The task is to find which of 8 crystals of space group P-3m1 has a net spin moment per atom of 0.312 μB, within 0.030 μB. The net spin moment per atom is calculated for one candidate at a time with AM05 in VASP. The crystal structures were relaxed beforehand with a different method, PBEsol. The following table lists the density of states near the Fermi level for each candidate, taken from earlier calculations.

| candidate | DOS within 0.2 eV of the Fermi level (states/eV per atom) |
|---|---|
| CrFeTe2 | 0.5 |
| VMnP2 | 0.8 |
| VMnSb2 | 0.9 |
| Ba2VSiS6 | 0.4 |
| Co3Pt2 | 1.0 |
| MnFe3Co2 | 1.0 |
| VMnAs2 | 0.8 |
| Ti2CrN3 | 0.5 |

The choice of candidate follows a trend from earlier results for crystals of space group P-3m1: where the density of states near the Fermi level is higher, the net spin moment per atom is mostly larger as well.

Calculation of Co3Pt2 comes first and gives 1.081 μB.

To lower the result, the search moves to a lower density of states near the Fermi level, choosing VMnP2 (0.8 states/eV per atom). Its result is 0.288 μB.

The result is close enough to the target, and the search stops at this crystal.